Aim: the pressure that brings the lattice parameter c of Y2TaNbO8 (P2) to 5.2358 Å, within 0.0050 Å. Method: PBE in VASP 6.6.1. The protocol allows runs at 0, 4, 8 and 12 GPa and at no other settings.

I begin with a run at 0 GPa and obtain 5.3365 Å. So far the value is too high. It is known that pressure usually shortens the lattice parameters. I therefore choose 4 GPa as the next setting and obtain 5.3041 Å. From a straight line through the last two results, I expect the target near 12.4 GPa. At 12 GPa, the nearest setting I can use, the result is 5.2354 Å. The result lies within the tolerance. I end the search after three runs.